### Strain along [001] under uniaxial stress needed for a given basal-plane product of resistivity and mean free path in Al2Cu (I4/mcm)

For Al2Cu (I4/mcm), the aim is to locate the strain along [001] under uniaxial stress at which the basal-plane product of resistivity and mean free path equals 8.4 ×10⁻¹⁶ Ω m² within 0.1 ×10⁻¹⁶ Ω m². The runs below were done with PBEsol in VASP. Calculations for this entry are available only at -1.2, 0, +1.2 and +2.4 %.

A first calculation at 0 % returns 8.2 ×10⁻¹⁶ Ω m².

The value lies below the target. With only one point it is unclear in which direction to move, so the next run is at -1.2 %. It gives 8.5 ×10⁻¹⁶ Ω m².

With this the result falls inside the tolerance, so no further runs are needed.

An interpolation between the runs places the exact value of 8.4 ×10⁻¹⁶ Ω m² at roughly -0.80 %.